## Search over strain along [0001] under uniaxial stress for a target birefringence in Cd2SiGeO6 (R3)

We search for the strain along [0001] under uniaxial stress at which the birefringence of Cd2SiGeO6 (R3) reaches 0.0788 within 0.0020, computing each run with PBEsol in the unnamed code. The setup permits runs at 0, +0.8, +1.6 and +2.4 %. No intermediate or further settings enter the calculation.

Starting at +0.8 %, we find 0.0677.

Too low. A single run gives no direction, so we add a run at +2.4 %, which yields 0.0934.

A linear estimate from the last two runs places the target near +1.49 %. We run at +1.6 %, the closest setting available, and obtain 0.0802.

With this result inside the tolerance around the target of 0.0788, the search concludes after three runs.